Screening films with (100) faces for a target ionisation energy

This entry records a search among 11 films with (100) faces for one with an ionisation energy of 4.32 eV, within 0.20 eV. Candidates are calculated one after another with WC, using SIESTA 5.4.2. Earlier calculations give the following mean nearest-neighbour distance for the candidates:

| candidate | crystal structure | film | mean nearest-neighbour distance (Å) |
|---|---|---|---|
| La4Y2O9(100) | C2/m | 13.5 Å | 2.28 |
| Y2Si3N4O3(100) | P-42_1m | 3.8 Å | 1.79 |
| Mg3ZnCd2O6(100) | – | 13 Å, Cd at the surface | 2.11 |
| TiO2(100) | rutile | 13.9 Å | 1.87 |
| KAuS(100) | Cmcm | 9.4 Å | 2.61 |
| Zn3Hg3Cl2F10(100) | – | 10 Å, Cl at the surface | 2.10 |
| In3As2N(100) | Imm2 | 6.0 Å | 2.32 |
| ZnHgF4(100) | – | 10 Å, F at the surface | 2.06 |
| GeSnO4(100) | Cmmm | 9.7 Å | 1.93 |
| ScAlInN3(100) | – | 10 Å, Sc at the surface | 1.97 |
| Cs4PF(100) | Pmn2_1 | 5.7 Å | 2.84 |

The choice is guided by earlier results for films with (100) faces: in these, the ionisation energy is mostly lower where the mean nearest-neighbour distance is larger. The search starts with Zn3Hg3Cl2F10(100), which gives 6.53 eV. This is too high, so a crystal with a larger mean nearest-neighbour distance is tried next: In3As2N(100), whose mean nearest-neighbour distance is 2.32 Å. It gives 5.01 eV. The value is above the target. The next candidate has a larger mean nearest-neighbour distance: KAuS(100), at 2.61 Å, which gives 4.18 eV. The search is complete after three runs, as this is the crystal sought.